You want to know what biaxial strain in the plane normal to [001] brings the volume per atom of Ge (diamond) to 23.5 Å³, give or take 0.1 Å³. I find out with r2SCAN in the unnamed plane-wave code. Keep in mind that the setup allows 0, +1.04, +1.53 and +2.58 % and nothing else.

The first run, at 0 %, gives 22.8 Å³. So far the value comes out too low. I choose +1.53 % next because stretching a crystal usually gives it more volume, and it gives 23.3 Å³.

A straight line through the last two runs reaches the target at about +2.14 %. The nearest setting available is +2.58 %, and it gives 23.6 Å³. This meets the target 23.5 Å³ within the tolerance, so no further runs are needed.